This section searches 16 crystals of space group P4/mmm for a longitudinal speed of sound of 5.85 km/s, within 0.20 km/s. Each candidate is calculated in turn with PET-OMat-S in UPET. The table below lists the known mean atomic mass of each candidate.

\begin{tabular}{lr}
\hline
candidate & mean atomic mass (u) \\
\hline
AlSnAsSe & 75 \\
RhW & 143 \\
Sr2TiNbO6 & 41 \\
MgPbS2 & 74 \\
CaYFe2O5 & 36 \\
AlInAs2 & 73 \\
NbGaCo2 & 70 \\
MnGa2Ir & 97 \\
TaWC2 & 97 \\
Mn2AlCo4Ge & 56 \\
TiInN2 & 48 \\
SmTi2AlN & 57 \\
Co2NiRh & 70 \\
LaSnPb2 & 168 \\
Mn2Co5Pt & 75 \\
LaPbBi2 & 191 \\
\hline
\end{tabular}

The choice of candidates is guided by earlier results. For crystals of space group P4/mmm, those with a higher mean atomic mass mostly have a lower longitudinal speed of sound.

The first candidate is LaPbBi2. Its longitudinal speed of sound comes out as 2.67 km/s.

Too low a value calls for a lower mean atomic mass. The next candidate is MnGa2Ir, at 97 u. The result is 4.16 km/s.

The value is below the target. The next candidate should have a lower mean atomic mass. Sr2TiNbO6 has 41 u, and it gives 7.42 km/s.

Too high a value calls for a higher mean atomic mass. The next candidate is AlSnAsSe, at 75 u. The result is 4.53 km/s.

By a straight line through the last two points, the target lies near a mean atomic mass of 59 u. Of the candidates left, SmTi2AlN is closest, with 57 u. It yields 5.95 km/s.

This value is close enough to the target. No further crystal is checked.